The question taken up next concerns Al (fcc): which strain along [111] under uniaxial stress gives it a transverse strain of 0.4 %, to within 0.1 %? It is settled by calculations with PBEsol in VASP 6.6.1. Calculations are available at -2, -1, +1 and +2 % and at no other settings.

A first calculation is made at +2 % and returns -0.5 %. The value so far is too low. Since a crystal that is stretched in one direction usually shrinks across it, the next setting is +1 %, which gives -0.3 %. Drawing a straight line through the two latest points, one expects the target at roughly -2.5 %. At -2 %, the nearest setting available, the calculation gives 0.6 %. A straight line through the last two runs reaches the target at about -1.3 %. The nearest available setting is -1 %, which gives 0.3 %. Here the result agrees with the target of 0.4 % to within the tolerance, and the search closes after four runs.

In the table below, the runs are listed once more, in the order in which they were performed.

| strain (%) | transverse strain (%) |
|---|---|
| 2 | -0.5 |
| 1 | -0.3 |
| -2 | 0.6 |
| -1 | 0.3 |